**Screening of films with (001) faces for a chosen electron affinity**

This search looks through 8 films with (001) faces for an electron affinity of 2.3 eV, within 0.1 eV. I ran r2SCAN calculations in VASP 6.6.1 for one candidate after another. The geometries come from a prior relaxation with PBEsol. Earlier calculations provide the band gap for all candidates. I list them here.

```
candidate	crystal structure	film	band gap (eV)
Ti3Se2O4(001)	–	7 Å, Se at the surface	0.8
ZrGeSeO3(001)	–	10 Å, Se at the surface	0.6
HfO2(001)	I4_1/amd	13.1 Å	4.1
CsAgCl2(001)	–	11 Å, Ag at the surface	3.3
CsBr(001)	rock salt	10.8 Å	5.0
Ta2O5(001)	C2/c	13.4 Å	3.1
In2O3(001)	C2/c	7.9 Å	1.9
GeO2(001)	rutile	4.3 Å	1.0
```

Among films with (001) faces, earlier results indicate that a larger band gap usually comes with a smaller electron affinity. This tells me which candidate to try.

1. I started with CsBr(001) and obtained 0.9 eV.
2. To bring the value up, I picked HfO2(001), with a smaller band gap (4.1 eV), and got 2.1 eV.
3. The result is below the target. Next came CsAgCl2(001), with a smaller band gap of 3.3 eV, which gave 2.3 eV.

This crystal is the one I was looking for.